Among 10 films with (11-20) faces, we looked for a surface energy of 0.311 J/m² to within 0.070 J/m², calculating one candidate at a time with PBEsol in GPAW 26.7.0. Earlier calculations had given the mean nearest-neighbour distance for every candidate, as shown in the following table.

```
candidate,crystal structure,film,mean nearest-neighbour distance (Å)
Zn2AsI(11-20),P3m1,4.2 Å,2.42
TiP(11-20),P6_3/mmc,8.6 Å,2.38
AlAgTe2(11-20),P3m1,8.8 Å,2.63
Ge2SnSe2S(11-20),P3m1,5.9 Å,2.48
LuCuS2(11-20),P3m1,7.6 Å,2.32
Al2SbP(11-20),R3m,8.2 Å,2.43
Cu2Ag(11-20),P-3m1,4.0 Å,2.50
AlTlAsP(11-20),P3m1,10.3 Å,2.45
B3AsP2(11-20),P3m1,9.8 Å,1.94
ZnCdTe2(11-20),R3m,6.6 Å,2.64
```

For films with (11-20) faces, earlier results indicated that the surface energy is mostly lower where the mean nearest-neighbour distance is larger. The choice was guided by this.

We started with Al2SbP(11-20), which gave 0.633 J/m².

The value was above the target. We moved to a larger mean nearest-neighbour distance and took Cu2Ag(11-20) (2.50 Å), which gave 1.461 J/m².

This went the wrong way for Cu2Ag(11-20), contrary to the rule of thumb. Clearly the mean nearest-neighbour distance did not account for everything, and the search continued. Since the result was too high, we chose ZnCdTe2(11-20), with a larger mean nearest-neighbour distance (2.64 Å). Its result was 0.304 J/m².

That matched the target of 0.311 J/m², and no further crystals were checked.